The lattice parameter b of SrCoSO (Pmmm) is to be brought to 4.0925 Å, within 0.0100 Å, by choosing the pressure. Calculations use PBE in VASP. Only the settings 0, 2, 4 and 6 GPa are available for calculation.

The search starts at 0 GPa, which gives 4.1721 Å. The last result was too high. The relevant physical fact is that pressure usually shortens the lattice parameters. Accordingly, 4 GPa was chosen next. This run gave 4.0283 Å. Drawing a straight line through the last two runs gives about 2.2 GPa. At 2 GPa, the nearest available setting, the result is 4.0985 Å. The deviation from 4.0925 Å is within the tolerance. In total, the search took three runs.